**Tuning the minimum direct gap of SrSnO3 (Imma) through the biaxial strain in the (100) plane**

Aim: find the biaxial strain in the (100) plane at which SrSnO3 (Imma) has a minimum direct gap of 2.956 eV, within 0.040 eV, using r2SCAN in VASP. We can run at -2, -1, 0, +1 and +2 % only.

At 0 %, the first run gives 2.565 eV.

Too low. One run gives no direction, so the second is at +2 %, giving 2.155 eV.

A straight line through the two latest runs hits the target at about -1.9 %. At -2 %, the nearest available setting, the result is 2.940 eV.

The result is within tolerance, which ends the search after three runs.